At which strain along [100] under uniaxial stress does the volume per atom of LaMnRuSi2 (I-4m2) reach 17.26 Å³, within 0.01 Å³? We answer this with PBEsol calculations in GPAW. Runs are only possible at the following settings: -1.5, 0, +1.5 and +3 %.

We start at 0 %, which gives 17.10 Å³. It is well established that stretching a crystal usually gives it more volume. With the current value too low, the sensible next choice is +1.5 %, and it yields 17.18 Å³. From a linear estimate based on the last two runs, the target lies at about +3.0 %. Running at +3 %, the nearest available setting, yields 17.26 Å³. Since this lies within the tolerance, no further runs are needed.